The target is a maximum zone-centre phonon frequency without LO shift of 746.3 cm⁻¹, within 20.0 cm⁻¹, among 11 crystals of four elements. Each candidate is calculated in turn with PBE, using VASP. Earlier calculations give the bulk modulus of each candidate, as listed below.

```
candidate    structure  bulk modulus (GPa)
Mg2Cd2TeSe3       Pmm2                41.9
Rb3K3Ag2O2       P-4m2                15.4
ScAlCu2O4        P-3m1               146.5
Cd2Hg2SeS3        P3m1                48.9
TiMoCS           P-6m2               190.2
Zn3CdSe2S2        P3m1                57.8
CsRbICl           P4mm                 8.6
Ga3AsPN           P3m1                81.7
Rb2TaNbO6        Fm-3m               177.3
BaZnNF          P4/nmm                70.2
Al2InP2N          P3m1                85.3
```

For crystals of four elements, earlier results show that the maximum zone-centre phonon frequency without LO shift is mostly higher where the bulk modulus is higher. This rule guides which candidate comes next. Starting with BaZnNF gives 400.5 cm⁻¹. Since the result falls short of the target, Rb2TaNbO6 follows, its bulk modulus being higher at 177.3 GPa. The result is 815.8 cm⁻¹. The last two points, taken on a straight line, suggest a bulk modulus of about 159.4 GPa. The best remaining match is ScAlCu2O4, with 146.5 GPa, and its result is 732.3 cm⁻¹. Here the crystal that was looked for is found, and no further candidates are needed.